Which of 11 crystals with the Heusler structure that contain iridium has a maximum zone-centre phonon frequency without LO shift of 384.6 cm⁻¹, within 7.0 cm⁻¹? Candidates were calculated one at a time using PBEsol in VASP. The volume per atom of each candidate was already known from earlier calculations and is listed below.

```
candidate,volume per atom (Å³)
Ga2IrRu,13.515
MgIr2Ge,14.056
MgIr2Si,13.324
Ti2IrMo,14.706
LiGa2Ir,13.610
TiPd2Ir,14.743
MgAlIr2,13.845
LiAl2Ir,13.463
ZrZnIr2,15.412
Sc2ZnIr,16.951
LiIn2Ir,16.744
```

Among crystals with the Heusler structure that contain iridium, earlier data showed volume per atom and maximum zone-centre phonon frequency without LO shift mostly moving in opposite directions: a larger volume per atom usually meant a lower maximum zone-centre phonon frequency without LO shift. Candidates were picked accordingly.

Run one was done for Ga2IrRu and gave 221.2 cm⁻¹. Too low. The next candidate, MgIr2Si, had a smaller volume per atom (13.324 Å³) and gave 381.4 cm⁻¹. This crystal satisfied the criterion, and the search was closed.